This part of the data set asks at which share of Al replaced by Ga the lattice parameter a of AlBN2 (P3m1) reaches 2.8736 Å, within 0.0010 Å. The answer comes from calculations with PBEsol in VASP 6.6.1. The settings covered by the runs are 0, 33.3, 66.7 and 100 %. No other settings can be checked with this data.

A first run is made at 33.3 %. It gives 2.8548 Å. That is too low, but one result alone does not tell which way to move. So the next run is at 0 %, which gives 2.8510 Å. The last step went the wrong way, so the next run is at 100 %, on the other side. It gives 2.8733 Å. This is within the tolerance, and the search ends after three runs.